This page tracks a search among 13 crystals of space group Cmmm. The goal is a bulk modulus of 168.24 GPa, give or take 4.00 GPa. Candidates are calculated one by one with LDA in the unnamed plane-wave code. The table below shows the volume per atom for each candidate. These values come from earlier calculations.

<table>
<tr><th>candidate</th><th>volume per atom (Å³)</th></tr>
<tr><td>ZrHf3O8</td><td>12.243</td></tr>
<tr><td>ZrGe3O8</td><td>10.000</td></tr>
<tr><td>TiWO4</td><td>10.470</td></tr>
<tr><td>ZrNb3O8</td><td>11.722</td></tr>
<tr><td>WMoO4</td><td>10.651</td></tr>
<tr><td>TiTaSi2</td><td>14.556</td></tr>
<tr><td>ZrSi3O8</td><td>8.822</td></tr>
<tr><td>WMoSi4</td><td>13.103</td></tr>
<tr><td>HfWO4</td><td>11.585</td></tr>
<tr><td>Al2CoCu</td><td>13.649</td></tr>
<tr><td>TiIrO4</td><td>10.261</td></tr>
<tr><td>Al3Fe5</td><td>10.787</td></tr>
<tr><td>WSiGe</td><td>13.878</td></tr>
</table>

Earlier results for crystals of space group Cmmm show a trend. Those with a larger volume per atom mostly have a lower bulk modulus. We use this to guide the choice.

Candidate 1 is ZrNb3O8. It gives 253.91 GPa.

The result is above the target. The next candidate should have a larger volume per atom. We take WSiGe, whose volume per atom is 13.878 Å³, and get 219.22 GPa.

This is too high. So we pick a crystal with a larger volume per atom: TiTaSi2, at 14.556 Å³. It gives 170.12 GPa.

This is the crystal the search was after. It took three runs to find it.